Our goal here is a minimum direct gap of 4.84 eV for SiC (zinc blende), within 0.02 eV. We vary the biaxial strain in the (110) plane and calculate each setting with r2SCAN in VASP. Here the calculations cover 0, +0.75, +1.5 and +2.25 % and no other settings.

Our first try is at 0 %, and it comes out at 5.06 eV. Starting at an end of the range, we get a value that is too high. That leaves one direction to search in. +0.75 % comes next and gives 4.95 eV.

If we draw a straight line through the last two points, it reaches the target near +1.50 %. We run the closest available setting, +1.5 %, and get 4.83 eV. That is within the tolerance, so we stop here after three runs.